# Net spin moment per atom as a selection criterion for crystals of space group P4/mmm that contain oxygen

The task is to find, among 10 crystals of space group P4/mmm that contain oxygen, one with a net spin moment per atom of 0.190 μB to within 0.009 μB. Candidates are calculated one by one with PBE in the unnamed code. For each candidate, the density of states at the Fermi level has already been calculated. The values are as follows.

| candidate | DOS at the Fermi level (states/eV per atom) |
|---|---|
| BaCaMn2O6 | 0.188 |
| Ba2TiRuO6 | 0.369 |
| La2AlRuO6 | 0.291 |
| Ba2HfMnO6 | 0.124 |
| CrWO6 | 0.429 |
| Ba2TiMnO6 | 0.086 |
| RbYV2O6 | 0.308 |
| Sr2ZrRuO6 | 0.264 |
| ZrRuPb2O6 | 0.321 |
| Ba2ZrMnO6 | 0.125 |

Earlier results for crystals of space group P4/mmm that contain oxygen show that those with a higher density of states at the Fermi level mostly have a smaller net spin moment per atom. This guides the choice of candidate.

1. The first candidate is CrWO6, with a net spin moment per atom of 0.022 μB.
2. The value lies below the target, so RbYV2O6, whose density of states at the Fermi level of 0.308 states/eV per atom is lower, is calculated next, giving 0.191 μB.

With the target of 0.190 μB met within the tolerance, the search ends here, after two runs, with this crystal.